This section finds, by PBEsol calculations in VASP 6.6.1, the share of Hf replaced by Sc at which the transverse speed of sound of HfB2 (P6/mmm) comes within 0.200 km/s of 6.830 km/s. Calculations are available only at 0, 25, 50, 75 and 100 %.

Starting at 25 %, the value obtained is 5.174 km/s. This is too low. The direction of the dependence is not yet known, so a second run is made at 50 %. It gives 5.567 km/s. Right direction, insufficient step. Continuing to 75 % gives 6.244 km/s. By a linear estimate from the two latest runs, the target lies at about 97 %. The run is made at 100 %, the nearest possible setting, and gives 7.351 km/s. Neither 75 % nor 100 % gives a result within the tolerance, although the target 6.830 km/s lies between their results and no setting lies between them. The better of the two is 100 %, at 7.351 km/s. The linear estimate for the target is about 88 %.